Zn2SeS (P-4m2): finding the biaxial strain in the (001) plane that gives a target minimum direct gap

The aim is to find the biaxial strain in the (001) plane at which the minimum direct gap of Zn2SeS (P-4m2) reaches 1.679 eV, within 0.002 eV. Calculations with PBEsol in SIESTA 5.4.2 are used to answer this. Only the settings 0, +0.75, +1.5 and +2.25 % were available for the runs.

The first run, at 0 %, gives 1.683 eV.

The opening run sat at one end of the available settings, and the value it produced was too high. The remaining candidates all lie on one side, so +0.75 % comes next. Its result is 1.679 eV. The value is close enough to the target, and the search ends after two runs.